To find which of 8 crystals of space group Cmcm reaches a product of resistivity and mean free path of 8.01 ×10⁻¹⁶ Ω m² within 0.30 ×10⁻¹⁶ Ω m², we ran PBEsol calculations in Quantum ESPRESSO 7.5, one candidate at a time. The Fermi velocity of each candidate was already known from earlier calculations and is listed below.

| candidate | mean Fermi velocity (×10⁵ m/s) |
|---|---|
| AlNi | 6.1 |
| VB | 3.9 |
| NiP | 6.5 |
| WB | 6.6 |
| ScSi | 4.3 |
| MoB | 5.8 |
| NbB | 5.9 |
| NiB | 4.8 |

For crystals of space group Cmcm, earlier results indicated that the product of resistivity and mean free path is mostly smaller where the Fermi velocity is higher. The choice was guided by this.

The first candidate was ScSi, and its product of resistivity and mean free path came out as 14.66 ×10⁻¹⁶ Ω m².

Too high. The next candidate, NiP, had a higher Fermi velocity of 6.5 ×10⁵ m/s and came out at 7.94 ×10⁻¹⁶ Ω m².

This crystal met 8.01 ×10⁻¹⁶ Ω m², which ended the search after two runs.